This section follows a search for the share of Zn replaced by Mg at which the effective hole mass of Zn2CdO3 (R3) equals 0.82 mₑ within 0.04 mₑ, using r2SCAN in VASP 6.6.1. The calculations can only be run at the following settings: 0, 25, 50 and 75 %.

A first calculation at 0 % yields 0.39 mₑ. Since the first run, made at the end of the range, gave a value that was too low, every setting that could raise it lies on the same side. We take 50 % next and find 0.85 mₑ. This agrees with the target within the tolerance, which concludes the search. By interpolation between the runs, exactly 0.82 mₑ corresponds to about 46.7 %.